### Crystals that contain molybdenum: search for a crystal with the required formation energy

This record covers a search among 14 crystals that contain molybdenum for a formation energy of -0.6479 eV/atom within 0.0400 eV/atom. The formation energy of each candidate was calculated individually, using MACE-MPA-0 in MACE.

Earlier calculations had given the following values of mean nearest-neighbour distance for the candidates.

| candidate | mean nearest-neighbour distance (Å) |
|---|---|
| TiNb2Co7Mo3 (R3m) | 2.487 |
| TaIr2Mo5 (P-4m2) | 2.554 |
| ZrMo2N3 (C2/m) | 2.150 |
| MoAs (I4_1md) | 2.534 |
| NbMo7N8 (P3m1) | 2.174 |
| Co3Mo (P6_3/mmc) | 2.495 |
| ZrTiMoC (P6_3mc) | 2.333 |
| AgMo (R-3m) | 2.773 |
| Au4Mo (I4/m) | 2.840 |
| Zr2Ti2MoC5 (R3m) | 2.226 |
| Co6WMo (P-6m2) | 2.493 |
| Mo6As5P (P-62m) | 2.496 |
| Ti3Al2Mo (P-3m1) | 2.701 |
| Nb2AlCo7Mo3 (R3m) | 2.460 |

The choice was guided by earlier results for crystals that contain molybdenum, among which a larger mean nearest-neighbour distance mostly went with a higher formation energy.

The search started with MoAs, which gave -0.1784 eV/atom.

Since the value exceeded the target, Zr2Ti2MoC5 was chosen for its smaller mean nearest-neighbour distance of 2.226 Å. The result was -0.6491 eV/atom.

This crystal satisfied the criterion, and the search was closed.